### Selecting from crystals of space group P-3m1 that contain tellurium by density

The aim is to find, among 11 crystals of space group P-3m1 that contain tellurium, a crystal whose density is 8.9 g/cm³ to within 0.2 g/cm³. Candidates are calculated one after another using PET-OMAD-S in UPET 0.3.1. The table below gives the known mean atomic mass for every candidate.

| candidate | mean atomic mass (u) |
|---|---|
| HgPb2Te3 | 166.30 |
| Au2Ge2Te5 | 130.80 |
| NbGaTe2 | 104.46 |
| Pb3Te2Se | 159.30 |
| Sn3Te2Se | 115.05 |
| Ge3Te2Se | 92.01 |
| Pb3TeSe2 | 151.19 |
| CaMg2Te3 | 78.58 |
| Ca2MgTe3 | 81.21 |
| Cd3Te2Se | 111.90 |
| Ge3Te2S | 84.19 |

The selection is guided by a trend seen in earlier results for crystals of space group P-3m1 that contain tellurium: those with a higher mean atomic mass tend to have a higher density.

1. The search starts with Pb3TeSe2, and the result is 8.4 g/cm³.
2. The result is too low, so a crystal with a higher mean atomic mass is taken next: Pb3Te2Se, with a mean atomic mass of 159.30 u. It gives 8.3 g/cm³.
3. For Pb3Te2Se, the result departs from the target despite the trend, which indicates that factors other than mean atomic mass play a part. The search goes on. Being too low, the last result points to a higher mean atomic mass. HgPb2Te3, with 166.30 u, is calculated next and gives 8.9 g/cm³.

Since the value is sufficiently close to the target of 8.9 g/cm³, this is the crystal that was being looked for. The search required three runs.